## Share of Sc replaced by Al needed to reach a target Young's modulus in ScN (rock salt)

We look for the share of Sc replaced by Al at which the Young's modulus of ScN (rock salt) equals 399.49 GPa, allowing a tolerance of 2.00 GPa. The answer comes from calculations with PBEsol in Quantum ESPRESSO. For this question, results exist at 0, 25, 50, 75 and 100 % only.

The search starts at 50 %, and the value there is 423.35 GPa. Since the result is too high and a single run gives no direction, the next calculation is at 25 %. The result is 404.86 GPa. Going on in the same direction, the next calculation is at 0 %. It gives 399.30 GPa. This is close enough to 399.49 GPa to stop, after three runs in total.

The table below lists every run described above, in the order in which it was carried out.

```
share replaced (%)  Young's modulus (GPa)
50                                 423.35
25                                 404.86
0                                  399.30
```